We require the pressure that brings the volume per atom of Zn2CdSe2S (P3m1) to 23.138 Å³ (tolerance 0.030 Å³). Runs were made with LAMMPS at the Stillinger-Weber level. For this study, calculations are possible at 0, 0.5, 1 and 1.5 GPa and at no other setting.

A first calculation at 1.5 GPa yields 22.958 Å³.
The result stands too low, and pressure lowers the volume per atom. On that basis 0.5 GPa is chosen next and gives 23.299 Å³.
A straight line through the last two runs suggests 0.97 GPa. The nearest setting that can be used is 1 GPa, giving 23.127 Å³.
The value falls within tolerance, which concludes the search after three runs.